Screening crystals that contain indium for a wanted minimum direct gap

Which of 11 crystals that contain indium has a minimum direct gap of 0.842 eV, within 0.100 eV? The minimum direct gap is calculated with G0W0@PBE in VASP, one candidate at a time. Before these calculations, the structures were relaxed using PBE. Candidates with their known mean atomic mass:

| candidate | structure | mean atomic mass (u) |
|---|---|---|
| Ga3InAs3P | Pmm2 | 72 |
| Ga2InAs2P | Imm2 | 73 |
| Al2InAs2P | Imm2 | 58 |
| HfIn2GeO7 | Cm | 54 |
| In2O3 | R3m | 56 |
| Sc2GaInN4 | P-42m | 41 |
| Al2InSbAs2 | Cm | 73 |
| InPS4 | I-4 | 46 |
| Ga5InP6 | Cm | 54 |
| AlGaIn2O6 | P-6m2 | 42 |
| ScGaIn2N4 | P3m1 | 50 |

In earlier results for crystals that contain indium, mean atomic masses and minimum direct gaps mostly move in opposite directions, a higher mean atomic mass going with a smaller minimum direct gap. This guides the choice. Start with In2O3: 1.414 eV. Above the target, so a higher mean atomic mass is needed: Al2InAs2P, at 58 u, gives 2.094 eV. Al2InAs2P moves away from the target, so mean atomic mass is not the only factor. Continuing. To come down, the search turns to a higher mean atomic mass: Ga2InAs2P (mean atomic mass 73 u) yields 0.885 eV. This crystal is therefore the answer, found after three runs.